Setting the density of RuPbO3 (cubic perovskite) by varying the pressure

In this section I look for the pressure that brings the density of RuPbO3 (cubic perovskite) to 9.51 g/cm³, within 0.03 g/cm³, with calculations done in GPAW at the PBE level. Only the settings 0, 2.5, 5, 7.5 and 10 GPa were available for the runs.

At 0 GPa, the first calculation gives 9.36 g/cm³. Physics gives a clear hint here: pressure raises the density. With the value too low, the next setting to try was 5 GPa, and it produced 9.63 g/cm³. A straight line through the last two runs reaches the target at about 2.8 GPa, so the next run was made at the nearest available setting, 2.5 GPa, which gives 9.50 g/cm³. This value is sufficiently close to the target, and so no further runs were needed.